For BN (P6_3/mmc), the strain along [11-20] under uniaxial stress is changed until the band gap is 3.437 eV, within 0.007 eV. All runs are done with rev-vdW-DF2 in VASP 6.6.1. Only the values -2.4, -1.2, 0, +1.2 and +2.4 % can be sampled in the calculations.

The search begins at 0 %, which gives 3.484 eV.

Too high so far. To find the direction, a second run is made at +1.2 %, giving 3.441 eV. This is within the tolerance of the target. The search ends here.